Task: find the pressure at which the minimum direct gap of CdTe (wurtzite) reaches 0.73 eV, within 0.01 eV. Calculations use PBE in Quantum ESPRESSO 7.5. No settings other than 0, 0.5, 1 and 1.5 GPa can be run.

Run 1 at 0 GPa: 0.61 eV. With 0.5 GPa, the next run gives 0.65 eV. This follows from the first run, which used the outermost setting and returned a value that was too low, so only one side of the range was left to search. By a linear estimate the target lies at about 1.50 GPa. The nearest setting, 1.5 GPa, is run next and gives 0.73 eV. This is within tolerance of the target, and the search ends.

Below is the complete list of runs, in the order in which they were performed.

| pressure (GPa) | minimum direct gap (eV) |
|---|---|
| 0 | 0.61 |
| 0.5 | 0.65 |
| 1.5 | 0.73 |